Calculations with CP2K at the optB88-vdW level are employed to determine the thickness of a film with (110) faces at which the density of states near the Fermi level of WSi2 (I4/mmm) equals 0.470 states/eV per atom within 0.003 states/eV per atom. All crystals were first relaxed at the LDA level, and these structures were then used throughout. It should be kept in mind that the available settings are limited to 4.5, 6.8, 9 and 11.3 Å.

The search begins at 4.5 Å, where the result is 0.706 states/eV per atom. A value that is too high at the very end of the range leaves only the settings on one side to be tried, and the search accordingly moved to 9 Å, where the result was 0.472 states/eV per atom. This lies within the tolerance, and the search ended there.